Task: find the biaxial strain in the (0001) plane at which CdSe (wurtzite) has a mean nearest-neighbour distance of 2.614 Å, within 0.003 Å. The runs use Stillinger-Weber in LAMMPS 22 Jul 2025. We can run the calculation at -3, -2, -1 and 0 % only.

At -2 %, the first run gives 2.587 Å. At this point the value is too low. The next setting follows from a known fact: stretching a crystal usually moves its atoms apart. So we take -1 %. This gives 2.603 Å. Draw a straight line through the last two results. It meets the target near -0.3 %. So the next run is at 0 %, which gives 2.620 Å. The target 2.614 Å lies between the results for -1 % and 0 %. Neither result is within the tolerance. The closest is 0 %, with 2.620 Å. A straight line between the two results reaches the target at about -0.4 %.